Search among crystals that contain oxygen for a given shear modulus

The target was a shear modulus of 25.45 GPa, within 2.00 GPa, among 15 crystals that contain oxygen. Each candidate was calculated separately with SevenNet-0 in SevenNet 0.13.0.

Values of the formation energy, taken from earlier calculations, were available for all candidates and are listed below.

| candidate | formation energy (eV/atom) |
|---|---|
| SiGeSn2O8 (Pm) | −1.83 |
| Al4SiSnO10 (Amm2) | −2.66 |
| Zn2Ga2O5 (P6_3/mmc) | −1.66 |
| BaSrHfTiO6 (Cm) | −3.28 |
| HfZn2GeO6 (R3) | −2.10 |
| Mg2Sb2O7 (C2/m) | −1.85 |
| Zn2CuO3 (Cm) | −1.10 |
| ZrHfGe2O8 (P2) | −2.49 |
| Mg2HfSiO6 (R3) | −2.92 |
| YScSi2O7 (C2/m) | −3.23 |
| SrCa5GeSnO2 (Amm2) | −1.61 |
| Lu2AlGaO6 (Cm) | −2.95 |
| Ti2CdSnO6 (R3) | −2.29 |
| MgIn2SnO6 (P-6m2) | −1.70 |
| AlGaCu2O4 (Pc) | −1.55 |

For crystals that contain oxygen, earlier results showed that the shear modulus was mostly lower where the formation energy was higher. The search made use of this. The search started with Al4SiSnO10, for which the result was 87.24 GPa. This was too high, so a crystal with a higher formation energy came next: Zn2CuO3, with −1.10 eV/atom. It gave 26.81 GPa. Zn2CuO3 met the target with 26.81 GPa, after two runs.